The aim is a lattice parameter c of 11.027 Å for ZnSnO2 (Pm), within 0.009 Å. The pressure required is searched for with PBE+D3(BJ) in VASP 6.6.1. Calculations are available for 0, 2, 4 and 6 GPa only.

A first run at 0 GPa gives 11.089 Å. The result is too high, and pressure usually shortens the lattice parameters. The next setting is therefore 4 GPa, for which 10.960 Å is obtained. Linear estimation from the last two results gives about 1.9 GPa. At 2 GPa, the nearest setting available, 11.022 Å is obtained. This result lies within the tolerance, so no further runs are made.